Hf5MoC4 (P-3m1): pressure needed for a chosen change in volume per atom

Goal: find the pressure at which the change in volume per atom of Hf5MoC4 (P-3m1) reaches -4.58 %, within 0.20 %. Calculations with PBEsol in VASP answer this. We can run at 2, 4, 6 and 8 GPa, nothing in between.

A first calculation at 2 GPa yields -1.24 %. First run at an end of the range: too high. Remaining settings all lie on one side, and 6 GPa is next, with -3.49 %. Drawing a straight line through the last two results puts the target near 7.9 GPa. Next run at 8 GPa, the nearest available, gives -4.52 %. With -4.52 % at 8 GPa, the search ends after three runs.